The task is to find, among 12 films that contain nitrogen, one with a minimum direct gap of 1.4 eV, within 0.1 eV. Candidates are calculated one by one with PBEsol in VASP.

The table lists the mean nearest-neighbour distance of each candidate from earlier calculations.

\begin{tabular}{lrrr}
\hline
candidate & crystal structure & film & mean nearest-neighbour distance (Å) \\
\hline
LiMgN(001) & Pnma & 12.5 Å & 2.0279 \\
Sc2GaN3(010) & Immm & 4.5 Å & 2.1195 \\
Y2ScAlN4(11-20) & R3m & 8.1 Å & 2.1240 \\
GaInAsN(11-20) & P3m1 & 5.4 Å & 2.1451 \\
Al3Ga5In2N10(11-20) & – & 8 Å, In at the surface & 1.9000 \\
Ga2PN(100) & Pmn2\_1 & 7.0 Å & 1.9927 \\
Hf2N2O(100) & C2/m & 17.7 Å & 2.0854 \\
Zr3Si3Br2N6F4(010) & – & 7 Å, Br at the surface & 1.8170 \\
ZnSiN2(100) & Pna2\_1 & 10.5 Å & 1.7644 \\
ScAlN2(001) & I4\_1/amd & 4.2 Å & 2.0467 \\
GaIn2N3(110) & – & 11 Å, Ga at the surface & 2.0348 \\
Zr2N2O(001) & Pnma & 8.4 Å & 2.0357 \\
\hline
\end{tabular}

Earlier results for films that contain nitrogen show that a larger mean nearest-neighbour distance mostly goes with a smaller minimum direct gap. This guides the choice among these candidates.

We start with GaInAsN(11-20), which gives 0.7 eV. Too low. Next comes GaIn2N3(110), whose mean nearest-neighbour distance is smaller at 2.0348 Å. Its result is 0.4 eV. With GaIn2N3(110), the value went the wrong way. The mean nearest-neighbour distance alone does not decide the outcome. We go on. Since the result is too low, the next choice is Al3Ga5In2N10(11-20), with a smaller mean nearest-neighbour distance of 1.9000 Å. The calculation gives 1.4 eV. Its result lies within the tolerance of the target value, 1.4 eV. This crystal is the one sought.